# Search over pressure for a target Fermi velocity of Ni2CuSn (F-43m)

For Ni2CuSn (F-43m), the pressure is varied until the Fermi velocity comes to 6.67 ×10⁵ m/s, within 0.01 ×10⁵ m/s. The calculations use r2SCAN+rVV10 in VASP 6.6.1. The available settings are 0, 1.5, 3, 4.5 and 6 GPa, and runs at any other setting are not possible.

A first calculation at 0 GPa yields 6.50 ×10⁵ m/s.

The value from the first run, taken at a range limit, is under the target. The search continues on the one open side with 3 GPa, which gives 6.61 ×10⁵ m/s.

A linear estimate from the last two runs puts the target near 4.6 GPa. The next run is at 4.5 GPa, the closest setting available, and gives 6.67 ×10⁵ m/s.

That meets the target of 6.67 ×10⁵ m/s. Search complete.